For CuAuSn2 (Pmma), the transverse strain should be 0.910 %, within 0.100 %. Which strain along [010] under uniaxial stress gives this? SevenNet-0 calculations in SevenNet are used to find out. The available settings are -3, -1.5, +1.5 and +3 %, and no others.

We begin at +1.5 % and get -0.589 %.

The result is too low. Recall that a crystal that is stretched in one direction usually shrinks across it. We therefore try -1.5 % and get 0.584 %.

The last two runs give a straight line. It reaches the target at about -2.3 %. We run at -3 %, the nearest setting, and get 1.167 %.

No available setting hits 0.910 %. It lies between the results for -3 % and -1.5 %, and both are outside the tolerance. The best is -3 %, with 1.167 %. A straight line between the two results gives about -2.3 %.